### How to find the share of Na replaced by Li that gives Na6CdCl8 (Fm-3m) a wanted maximum zone-centre vibration frequency

We want to find the share of Na replaced by Li at which Na6CdCl8 (Fm-3m) has a maximum zone-centre vibration frequency of 347.2 cm⁻¹, allowing 6.0 cm⁻¹ either way. Each run is a calculation with PBE in GPAW. Runs are available at 33.3, 66.7, 83.3 and 100 % and at no other settings.

To begin, we try 33.3 %. The result is 252.1 cm⁻¹.

The value from the first run, made at the end of the range, is too low. The remaining settings all lie on one side, so 83.3 % comes next. It yields 346.2 cm⁻¹. This is within the tolerance of the target, so the search ends here after two runs.